## Which pressure gives CoGe (P2_13) the required change in volume per atom

We search for the pressure that brings the change in volume per atom of CoGe (P2_13) to -8.1 % within 0.3 %, using r2SCAN in GPAW. We can run calculations only at 5, 10, 15 and 20 GPa.

Starting at 10 GPa, the result is -4.7 %. The value exceeds the target. A single run gives no direction, so we try 15 GPa next and get -6.5 %. The linear estimate from the last two runs puts the target near 19.4 GPa. We run the closest setting, 20 GPa, and get -8.2 %. This lies within the tolerance around the target of -8.1 %, so the search stops after three runs.